In this exercise, we look for the share of Pb replaced by Al at which Pb (fcc) has a volume per atom of 31.53 Å³, to within 0.80 Å³. The calculations use rSCAN in VASP. The settings you can choose from are 0, 25, 50, 75 and 100 %, and nothing in between can be run.

Our first run is at 100 %. The result is 16.01 Å³. Our first run sat at the end of the range of settings, and its value came out too low. Only settings on one side remain, so we try 50 % next, which gives 24.90 Å³.

The direction was right, the step too small. At 0 %, further along, the result is 31.07 Å³. The result is within the tolerance, and the search is finished after three runs.